To find the pressure that gives NiSi2 (fluorite) a change in volume per atom of -6.52 % (within 0.30 %), we ran a series of PBEsol calculations in Quantum ESPRESSO. Keep in mind that the calculations are available at 4, 8, 12 and 16 GPa and at no other settings.

Starting at 4 GPa, we obtain -2.37 %. Starting from an extreme setting, the first result was too high. Settings on that side are exhausted by definition, so we move inward to 8 GPa. The result there is -4.43 %. Drawing a straight line through the last two results, the target falls at about 12.1 GPa. The nearest setting we can use is 12 GPa. It gives -6.32 %. This is acceptably close to the target of -6.52 %, so the search is complete.